The aim is to find the strain along [010] under uniaxial stress at which the density of HfTiO4 (Pc) reaches 7.209 g/cm³, within 0.004 g/cm³. This is determined by calculations with PBE in VASP. No settings other than 0, +1.2, +2.4 and +3.6 % are accessible to calculation.

The search begins at 0 %, where the result is 7.292 g/cm³. At this stage the result was too high. It is known that stretching a crystal usually lowers its density. Accordingly, the search moved to +1.2 %, where the calculated value was 7.263 g/cm³.

A straight line through the last two runs reaches the target at about +3.4 %. The nearest available setting, +3.6 %, gives 7.212 g/cm³. This result lies within the tolerance, and the search ended.